Calculations with PET-MAD-S 1.6 in UPET tell us at which biaxial strain in the (0001) plane the in-plane stress of ScAl2GaN4 (P3m1) equals -3.0 GPa within 0.6 GPa. The available runs use -1.5, -0.75, +0.75 and +1.5 %, and nothing lies in between.

A first run at +0.75 % returns 2.7 GPa. At this point the value is too high. The next run uses -0.75 %, because more stretching needs more tensile stress, and it gives -2.9 GPa. That is close enough to the target of -3.0 GPa, and the search ends here.